Among 12 crystals that contain platinum, we search for one whose elastic constant C11 is 197.86 GPa within 4.00 GPa. The candidates are calculated one by one with PET-OMat-S, using UPET.

Earlier calculations provide the volume per atom of every candidate, as summarized in the following table.

| candidate | structure | volume per atom (Å³) |
|---|---|---|
| CoNiPtSi6 | I4mm | 14.1 |
| Ni6Pt | R-3m | 11.7 |
| PtSi4 | P4/nbm | 15.4 |
| MnNiPt | P3m1 | 13.6 |
| LaCu3Pt2 | P6/mmm | 17.2 |
| Mn3Cu2PtSb3 | P3m1 | 19.5 |
| Al8Pt5Ru3 | Pm-3m | 14.1 |
| ZrPtGe | half-Heusler | 19.9 |
| MnFeNi9Pt | P4mm | 11.5 |
| PtSb | NiAs type | 21.4 |
| Mn4Fe5Pt | P4/mmm | 11.7 |
| TiAgPt2 | P-6m2 | 16.2 |

In crystals that contain platinum, as earlier results show, the elastic constant C11 mostly decreases as the volume per atom becomes larger. This served as our guide in the search. For Ni6Pt, the first candidate, the calculated elastic constant C11 is 361.61 GPa. Since the value is too high, the next choice is PtSb, with a larger volume per atom of 21.4 Å³. Its result is 149.91 GPa. A straight-line estimate through the latest two results gives a volume per atom of about 19.2 Å³. Of the candidates not yet calculated, Mn3Cu2PtSb3 lies nearest, at 19.5 Å³, and yields 126.96 GPa. Against expectation, Mn3Cu2PtSb3 took us further from the target. The volume per atom is clearly not the only factor, so we keep searching. Since the value is too low, the next choice is PtSi4, with a smaller volume per atom of 15.4 Å³. Its result is 197.22 GPa. This crystal therefore meets the requirement, which completes the search after four runs.